**Adjustment of the density of RuSnAs2 (R3m) by variation of pressure**

The aim is to find the pressure at which the density of RuSnAs2 (R3m) reaches 6.53 g/cm³, within 0.01 g/cm³. This is determined by calculations with PBEsol in GPAW 26.7.0. Only the settings 0, 0.5, 1 and 2 GPa can be used for the runs.

An initial calculation at 0 GPa resulted in 6.49 g/cm³. It is known that pressure raises the density. Because the current value is too low, 1 GPa was chosen next, and it yielded 6.57 g/cm³.

From a straight line through the last two points, the target is expected at approximately 0.50 GPa, so the nearest available setting, 0.5 GPa, was used next, giving 6.53 g/cm³. At 0.5 GPa, the result of 6.53 g/cm³ satisfies the target of 6.53 g/cm³. In total, three runs were needed.